The aim here is to find which of 9 crystals that contain sodium has a mean nearest-neighbour distance of 1.393 Å within 0.050 Å, calculating the mean nearest-neighbour distance with PBEsol in GPAW 26.7.0 for one candidate at a time. The mean atomic mass, already known for each candidate, is listed in the following table.

```
candidate,structure,mean atomic mass (u)
NaCdCuTe2,P-4m2,90.8
NaBH4,Cmcm,6.3
NaCaAs,P4/nmm,46.0
CsNa3,P4/mmm,50.5
Na2CrO4,Cmcm,23.1
Na3AlSeC,Ima2,31.2
NaScInHg,P4/nmm,95.8
Cs2NaAlF6,Fm-3m,43.0
Na4Li2ZnGa2,Cm,34.5
```

Since earlier results for crystals that contain sodium mostly pair a higher mean atomic mass with a larger mean nearest-neighbour distance, candidates were chosen with this in mind.

1. The first calculation, for NaCaAs, gives a mean nearest-neighbour distance of 2.866 Å.
2. The value is too high, which points to a crystal with a lower mean atomic mass, and NaBH4, whose mean atomic mass is 6.3 u, yields 1.397 Å.

The value is close enough to 1.393 Å to identify this crystal as the one sought, after two runs.